At which pressure does the lattice parameter b of TaNbO4 (Cmmm) come to 6.973 Å, within 0.004 Å? We determine this with LDA in VASP. Only the settings 0, 4, 8 and 12 GPa are open to calculation.

At 12 GPa, the first run yields 6.893 Å. The current result is too low. It is known that pressure usually shortens the lattice parameters. The search accordingly steps to 8 GPa, where the value becomes 6.918 Å. A straight line through the two latest results crosses the target near −0.8 GPa. We therefore calculate at 0 GPa, the nearest setting, and get 6.973 Å. With this value inside the tolerance, no further run is needed.

The following table gathers all runs from this section in the order of their execution.

```
pressure (GPa)	b (Å)
12	6.893
8	6.918
0	6.973
```